Here we search for the strain along [0001] under uniaxial stress that brings the mean nearest-neighbour distance of SnGeSiC (R3m) to 2.089 Å, to within 0.001 Å. Each trial is a calculation with PBEsol in VASP. Only -2, -1, 0, +1 and +2 % are available as settings for the runs, and any answer must be chosen from among them.

Our first calculation, at +2 %, yields 2.103 Å. Because the current value is too high, we need to push it the other way. Here a basic physical fact helps: stretching a crystal usually moves its atoms apart. Following it, we choose +1 % and obtain 2.098 Å. A straight line through the last two runs reaches the target at about −0.8 %. The nearest setting available is −1 %, and it gives 2.089 Å. That result is close enough to the target, 2.089 Å, and the search ends after three runs.